### Selecting from crystals that contain silver by band gap

Among 13 crystals that contain silver, one with a band gap of 1.364 eV, within 0.050 eV, is sought. Candidates are calculated one at a time with optB88-vdW in VASP. All structures had first been relaxed, using r2SCAN.

Known values of mean atomic mass for the candidates:

| candidate | structure | mean atomic mass (u) |
|---|---|---|
| AlAgSnTe4 | I-4 | 109 |
| La2Ag17 | R-3m | 111 |
| CuAg4AuSn6 | R-3 | 117 |
| Cd2AgCCl | P4mm | 76 |
| InAg | C2/m | 111 |
| K2AgAs | Cmcm | 65 |
| Cd2AgCCl | Imma | 76 |
| AgAu3Pd | P3m1 | 161 |
| AlAg2 | Cmcm | 81 |
| Ca2GaAgTe4 | I-42m | 96 |
| Cu3Ag3Sn2 | Pmm2 | 94 |
| K4Ag2AsP | C2/m | 60 |
| Ag2GePbS4 | Ama2 | 78 |

For crystals that contain silver, earlier results link a higher mean atomic mass to lower values of band gap in most cases, which guides the choice of candidate. The search starts with AlAgSnTe4: 0.665 eV. The value is too low, so Ag2GePbS4 is tried next for its lower mean atomic mass of 78 u. It gives 1.397 eV. With 1.397 eV, Ag2GePbS4 meets the target of 1.364 eV after two runs.